# Finding a target minimum direct gap among crystals of three elements

The question is which of 12 crystals of three elements has a minimum direct gap of 4.0 eV, within 0.1 eV. The minimum direct gap is calculated for one candidate at a time with PBEsol in GPAW. The table below gives the known mean atomic mass of every candidate.

| candidate | structure | mean atomic mass (u) |
|---|---|---|
| ZrTi2O6 | C222 | 31 |
| KMgSb | P4/nmm | 62 |
| Cs3ZnBr5 | I4/mcm | 96 |
| TiSnO4 | P6_3mc | 38 |
| K4SnO4 | P-1 | 38 |
| NbCuO3 | R-3c | 41 |
| Ge2CO6 | C2 | 28 |
| ZrSi3O8 | Pm | 25 |
| LaCu3S3 | R-3 | 61 |
| BiSbSe3 | Pnma | 114 |
| Si7SnC8 | P3m1 | 26 |
| GaCuS2 | R-3m | 49 |

Earlier results for crystals of three elements show that those with a higher mean atomic mass mostly have a smaller minimum direct gap. This was used to guide the choice of candidates.

GaCuS2 is calculated first, and its minimum direct gap comes out as 1.4 eV. With the result below the target, ZrSi3O8 is calculated next, as its mean atomic mass of 25 u is lower. This yields 4.0 eV. This crystal matches the target of 4.0 eV within the tolerance and is taken as the result of the search.